At what biaxial strain in its plane does the band gap of GeSe (single layer) come to 1.30 eV, within 0.02 eV? To answer this, we ran calculations with HSE06@PBE in GPAW at a sequence of settings. Structural relaxation had already been carried out with PBEsol before these values were calculated. Only the settings 0, +0.8, +1.6 and +3.2 % were available for runs, and no values between them have been computed.

We began at +1.6 % and obtained 1.41 eV. The result lay too high. To learn which way to move, we ran a second calculation at +3.2 %, giving 1.56 eV. From a linear estimate based on the last two runs we expected the target at about +0.43 %, so we ran at +0.8 %, the closest setting available, and obtained 1.33 eV. The last step went in the right direction but not far enough, so we continued further to 0 %, which gave 1.25 eV. The search ended without a setting that meets the tolerance. The target of 1.30 eV lies between the results for the neighbouring settings 0 % and +0.8 %, but neither comes close enough, and the nearer of the two is +0.8 % with 1.33 eV. A straight line between the two results reaches the target at about +0.50 %.